Search over pressure for a target band gap in HfSnO4 (Cmmm)

We asked at which pressure the band gap of HfSnO4 (Cmmm) reaches 2.376 eV, to within 0.010 eV, and answered this with PBEsol calculations in VASP. Runs could be performed only at 0, 2.5, 5 and 7.5 GPa.

A first run at 0 GPa gives 2.291 eV. Because the first run was made at an extreme setting and its value came out too low, the search can move in one direction only. With 2.5 GPa, the result is 2.382 eV. With 2.382 eV at 2.5 GPa, the target is met, after two runs.